The target is a minimum direct gap of 1.50 eV for AlGaIn2S6 (P-6m2), with a tolerance of 0.01 eV. We vary the pressure and compute each setting with GLLB-SC in GPAW 26.7.0. A relaxation with PBEsol precedes these calculations and fixes the structures. Runs are possible only at 0, 0.5, 1 and 2 GPa, and the search therefore stays within this set.

At 0 GPa, the first calculation yields 1.34 eV.

With the first setting at the edge of the range and its value too low, the search has only one direction to go. It proceeds to 1 GPa, which gives 1.43 eV.

From a linear estimate through the last two points, the target lies at about 1.78 GPa. At the nearest setting, 2 GPa, we find 1.50 eV.

The result meets the target of 1.50 eV within the tolerance, so the search stops here.